The question here is at which pressure the lattice parameter c of Sc2Ge2Te3S2 (Cm) reaches 8.9470 Å, within 0.0200 Å. We answer it with PBE calculations in VASP. The available settings are limited to 0, 1.5, 3 and 6 GPa.

The first run, at 0 GPa, gives 9.0507 Å. Our current value is too high, and pressure usually shortens the lattice parameters. The search therefore moves to 1.5 GPa, which gives 8.9359 Å. The search is complete after two runs. The setting 1.5 GPa gives 8.9359 Å, which meets the target of 8.9470 Å.